# Matching a wanted elastic constant C33 within crystals of space group P3m1

The elastic constant C33 should be 80 GPa, within 20 GPa. Candidates: 10 crystals of space group P3m1, calculated in turn with PET-OMat-S in UPET 0.3.1. Each candidate's mean nearest-neighbour distance is already known from earlier calculations, as listed below.

| candidate | mean nearest-neighbour distance (Å) |
|---|---|
| Al2InSbAs2 | 2.54 |
| AlRh | 2.54 |
| TiMoCN | 2.16 |
| Zn3Cd3SeS5 | 2.42 |
| Hg8Te3SeS4 | 2.65 |
| Si5Ge5C2 | 2.19 |
| Zr3Hf2NbN6 | 2.26 |
| ZrHfCrN3 | 2.17 |
| Zn6TeSe5 | 2.50 |
| AlGaSbP3 | 2.43 |

The choice of candidates follows a trend seen earlier for crystals of space group P3m1. Those with a larger mean nearest-neighbour distance mostly have a lower elastic constant C33. The first candidate is Si5Ge5C2. Its elastic constant C33 comes out as 211 GPa. Above target. Next is Zr3Hf2NbN6, with a larger mean nearest-neighbour distance of 2.26 Å: 482 GPa. The result for Zr3Hf2NbN6 moved away from the target, against the rule of thumb. Mean nearest-neighbour distance is not all that counts. The search continues. To bring the value down, Hg8Te3SeS4 is chosen for its larger mean nearest-neighbour distance (2.65 Å). Result: 69 GPa. This crystal meets the target within the tolerance. The search stops here.